Here the aim is to find, among 12 crystals of three elements, one with a mean nearest-neighbour distance of 2.946 Å, within 0.050 Å. The calculations use LDA in CP2K and cover one candidate at a time.

For each candidate, the known mean atomic mass is listed below.

```json
[
  {"candidate": "MgCdO2", "structure": "P4/nmm", "mean atomic mass (u)": 42.2},
  {"candidate": "InBN2", "structure": "Pmn2_1", "mean atomic mass (u)": 38.4},
  {"candidate": "YAlN2", "structure": "P3m1", "mean atomic mass (u)": 36.0},
  {"candidate": "Cd2TeS", "structure": "Pmn2_1", "mean atomic mass (u)": 96.1},
  {"candidate": "Ga5Sb4As", "structure": "R3m", "mean atomic mass (u)": 91.1},
  {"candidate": "ScBN2", "structure": "R3m", "mean atomic mass (u)": 20.9},
  {"candidate": "Si2GeSn", "structure": "P31m", "mean atomic mass (u)": 61.9},
  {"candidate": "PbTiO3", "structure": "P4mm", "mean atomic mass (u)": 60.6},
  {"candidate": "Ca2NCl", "structure": "R-3m", "mean atomic mass (u)": 32.4},
  {"candidate": "Zn2SbI", "structure": "P3m1", "mean atomic mass (u)": 94.9},
  {"candidate": "LaPbS2", "structure": "P4/mmm", "mean atomic mass (u)": 102.6},
  {"candidate": "Bi4Te3Se3", "structure": "C2/m", "mean atomic mass (u)": 145.6}
]
```

For crystals of three elements, a higher mean atomic mass mostly goes with a larger mean nearest-neighbour distance. The search uses this as a guide.

1. The search starts with MgCdO2. It gives 2.114 Å.
2. This falls short of the target. The next crystal, LaPbS2, has a higher mean atomic mass of 102.6 u. Its result is 2.906 Å.

This crystal is the one sought. The search took two runs.